**Band gap of Si7SnC8 (P3m1) as a function of biaxial strain in the (0001) plane**

Calculations with GFN1-xTB in tblite are used to find a suitable biaxial strain in the (0001) plane for Si7SnC8 (P3m1). The target is a band gap of 1.92 eV. The tolerance is 0.02 eV. Calculations are restricted to the settings -1.6, -0.8, 0, +0.8 and +1.6 %.

At 0 %, the first run gives 1.85 eV. The first value falls short of the target. To find the direction, a second run is made at +0.8 %. Its result is 1.93 eV. The result matches the target of 1.92 eV within the tolerance. No further runs are needed.